The search covers 11 crystals of space group R3m, with a target elastic constant C33 of 145 GPa and a tolerance of 7 GPa. Calculations are made with SevenNet-0 in SevenNet, one candidate at a time.

The mean nearest-neighbour distance of each candidate is known from earlier calculations and is listed below.

```json
[
  {"candidate": "KNbS3", "mean nearest-neighbour distance (Å)": 2.51},
  {"candidate": "Sc2Al2SiC2", "mean nearest-neighbour distance (Å)": 2.19},
  {"candidate": "Si3Ge", "mean nearest-neighbour distance (Å)": 2.38},
  {"candidate": "Al7As6P", "mean nearest-neighbour distance (Å)": 2.46},
  {"candidate": "K2Ba3Sr3", "mean nearest-neighbour distance (Å)": 4.17},
  {"candidate": "Hf5AlSiC3", "mean nearest-neighbour distance (Å)": 2.40},
  {"candidate": "MgMnS2", "mean nearest-neighbour distance (Å)": 2.44},
  {"candidate": "NaTi4BiO8", "mean nearest-neighbour distance (Å)": 2.03},
  {"candidate": "AlInO3", "mean nearest-neighbour distance (Å)": 1.96},
  {"candidate": "Al2Ga5As6P", "mean nearest-neighbour distance (Å)": 2.46},
  {"candidate": "Mg2Hg3SeS4", "mean nearest-neighbour distance (Å)": 2.54}
]
```

Earlier results for crystals of space group R3m show that those with a larger mean nearest-neighbour distance mostly have a lower elastic constant C33. This is used to guide the choice of candidates. The first candidate is KNbS3, with an elastic constant C33 of 64 GPa. The result is too low. AlInO3, whose mean nearest-neighbour distance is smaller at 1.96 Å, follows and gives 284 GPa. The linear estimate based on the last two results is a mean nearest-neighbour distance of 2.31 Å. Si3Ge, with 2.38 Å, is the closest candidate left, and 141 GPa is obtained. With three runs made in total, this crystal is identified as the one sought.